Among 8 crystals that contain yttrium, we look for an effective electron mass of 0.34 mₑ. Anything within 0.05 mₑ will do. The effective electron mass comes from PBEsol calculations in the unnamed plane-wave code, done for one candidate after another. Before we start, here is the band gap of each candidate, taken from earlier calculations.

```
candidate           band gap (eV)
YTaO4 (P2/c)                  4.0
Y2O3 (P-3m1)                  4.1
YNbO4 (C2/m)                  3.4
La3YAl4O12 (Im-3m)            3.3
YAl4N5 (I4/mmm)               0.6
Y7AlN8 (Cm)                   1.1
Y2ScGa2InN6 (Cm)              1.4
LuYTa2O8 (C2)                 4.0
```

In earlier results for crystals that contain yttrium, band gap and effective electron mass mostly rise together. So we pick candidates by their band gap. We start with YNbO4. The result is 1.21 mₑ. Since the value exceeds the target, the next candidate should have a smaller band gap. This is Y7AlN8, at 1.1 eV, which yields 0.51 mₑ. Too high, so the next pick has a smaller band gap. That is YAl4N5, at 0.6 eV, and it comes out at 0.17 mₑ. So far, nothing fits. Our rule, applied to the results, narrows the band gap to the range from 0.6 eV to 1.1 eV. We have no untried crystal in that range. The best we found was Y7AlN8, at 0.51 mₑ.